## Locating the pressure at which TiN (rock salt) attains a target Drude plasma energy

We determine the pressure at which the Drude plasma energy of TiN (rock salt) reaches 7.91 eV to within 0.01 eV, using PBE calculations in FLEUR MaX-R8.1. Structural relaxation was carried out beforehand at the PBEsol level. The settings considered here are limited to 0, 1.5, 3 and 4.5 GPa.

An initial run at 0 GPa yields 7.87 eV. Because the first run, performed at the limiting setting, fell short of the target, the search is confined to one side, and 3 GPa is evaluated next, yielding 7.94 eV. The last two runs, joined by a straight line, indicate a setting of about 1.7 GPa. The nearest available choice is 1.5 GPa, returning 7.91 eV. As this matches 7.91 eV within the tolerance, the procedure is complete after three runs.